To find out which biaxial strain in the (001) plane gives YScAl4N6 (Cm) a mean nearest-neighbour distance of 2.020 Å, within 0.002 Å, we carry out a series of PET-MAD-S 1.6 calculations in UPET. Calculations are available only at the following settings: -1.5, -0.75, 0, +0.75 and +1.5 %.

At 0 %, the first run gives 2.038 Å. With the result too high, we can rely on a simple physical fact: stretching a crystal usually moves its atoms apart. The setting that this suggests next is -1.5 %, and it gives 2.021 Å. This is within the tolerance, so the search ends here after two runs.